In this exercise we ask at which biaxial strain in the (110) plane the volume per atom of BaFe2AsP (I4mm) reaches 19.08 Å³, within 0.08 Å³. We answer it with PET-MAD-S 1.6 calculations in UPET 0.3.1. Keep in mind that results can be obtained for -3, -1.5, 0, +1.5 and +3 % only, so those are the settings we can check.

Run one is at 0 % and yields 18.75 Å³. The value so far is too low. Since stretching a crystal usually gives it more volume, the next setting should be +3 %. It gives 19.56 Å³.

A linear estimate from the last two runs puts the target at roughly +1.2 %. The nearest setting we can use is +1.5 %, which gives 19.13 Å³. That is close enough to the target of 19.08 Å³, and we can stop.